So here's the problem: of 13 crystals that contain gallium, which one has an elastic constant C11 of 256.5 GPa, to within 10.0 GPa? We'll compute the elastic constant C11 one candidate at a time, with CHGNet 0.3.0 in the chgnet package. We can start from what earlier calculations tell us, namely the mean nearest-neighbour distance of each candidate:

| candidate | structure | mean nearest-neighbour distance (Å) |
|---|---|---|
| Ga4SbAs3 | P-43m | 2.532 |
| GaSb | zinc blende | 2.691 |
| CsGaRu2O6 | P4/mmm | 1.991 |
| MnGaNi2 | Heusler | 2.507 |
| MnGaCo2 | Heusler | 2.477 |
| GaAlP2 | P-4m2 | 2.384 |
| GaN | wurtzite | 1.965 |
| GaNi3 | Cu3Au type | 2.527 |
| Ga2O3 | R-3 | 1.940 |
| Ga2Au | antifluorite | 2.689 |
| LiGa2Ni | Heusler | 2.567 |
| Ga3SbAs2 | P3m1 | 2.528 |
| LiGa2Ru | Heusler | 2.650 |

Among crystals that contain gallium, a larger mean nearest-neighbour distance has mostly gone with a lower elastic constant C11 in earlier results, so we can use the mean nearest-neighbour distance as a guide. Let's begin with Ga2Au. Its elastic constant C11 is 74.6 GPa. Too low. We go to a smaller mean nearest-neighbour distance and take GaAlP2, whose mean nearest-neighbour distance is 2.384 Å. That gives 102.7 GPa. The result is below the target, so we pick a crystal with a smaller mean nearest-neighbour distance, namely GaN at 1.965 Å, and get 320.4 GPa. Since that's too high, we look for a larger mean nearest-neighbour distance. For CsGaRu2O6 the mean nearest-neighbour distance is 1.991 Å, and the result is 260.1 GPa. That is within the tolerance, so this crystal is the one we were looking for, found after four runs.